## The band gap of crystals that contain magnesium and a search for a chosen value

In this part I wanted to find out which of 12 crystals that contain magnesium has a band gap of 1.83 eV, within 0.10 eV. I calculated the band gap for one candidate at a time with PBEsol in VASP.

Earlier calculations give the formation energy for every candidate. I list them below.

```
candidate	formation energy (eV/atom)
BaMgSi (P4/nmm)	-0.435
MgZnCdS3 (C222_1)	-0.937
Mg2SnPBr3 (P4/mmm)	-0.902
MgTiO3 (R3c)	-3.057
La2MgTiO6 (P2_1/c)	-3.397
MgGeO3 (R-3)	-2.269
MgZrInC (P-6m2)	-0.303
Mg2SnO4 (spinel)	-2.352
Mg3Zn6Cd3Se4S8 (Cm)	-0.841
LuYMgAl (F-43m)	-0.271
Mg3WO6 (P2_1/c)	-2.590
Y2MgS4 (spinel)	-1.924
```

My choice was guided by a trend in earlier results for crystals that contain magnesium: those with a higher formation energy mostly have a smaller band gap.

My first calculation was for BaMgSi, with a result of 0.00 eV. Since the result was below the target, I moved to a lower formation energy and tried Y2MgS4 (-1.924 eV/atom), which gave 1.69 eV. A linear estimate from the last two results pointed to a formation energy of about -2.047 eV/atom. I picked MgGeO3, with -2.269 eV/atom, as the closest remaining crystal and obtained 3.92 eV. In the end, the search gave no crystal in the range I needed. My results and the search rule placed the wanted formation energy between -2.269 eV/atom and -1.924 eV/atom, and none of the candidates still open to me has a value there. The nearest result I obtained belongs to Y2MgS4, with 1.69 eV.